The aim is to set the biaxial strain in the (11-20) plane so that VMo2N3 (P-6m2) reaches a density of 8.109 g/cm³, to within 0.010 g/cm³. Calculations with PET-OMat-S in UPET are used for this. We can only run the calculations at 0, +0.8, +1.6 and +2.4 %.

At +2.4 %, the starting point, the value is 7.936 g/cm³. So far the value is too low. Since stretching a crystal usually lowers its density, the search moves to +1.6 %. The result is 8.023 g/cm³. A linear estimate from the last two points puts the target near +0.81 %. We run at +0.8 %, the closest setting on offer, and get 8.110 g/cm³. This is within the tolerance, so the search ends.